**Pressure as a route to a target lattice parameter a in AgInTe2 (I-42d)**

Calculations with PET-MAD-S 1.6 in UPET are used to find at which pressure the lattice parameter a of AgInTe2 (I-42d) comes to 6.519 Å, within 0.005 Å. Runs could be performed at 0, 0.5, 1, 1.5 and 2 GPa and at no other settings.

To begin with, a run at 0.5 GPa gives 6.507 Å. The value so far was too low. Since pressure usually shortens the lattice parameters, the next run moved to 0 GPa, which gave 6.533 Å. In the end, none of the available settings is suitable. The target of 6.519 Å sits between the results of 0 GPa and 0.5 GPa, neither of which is close enough. The best available is 0.5 GPa, at 6.507 Å, while linear interpolation points to about 0.27 GPa.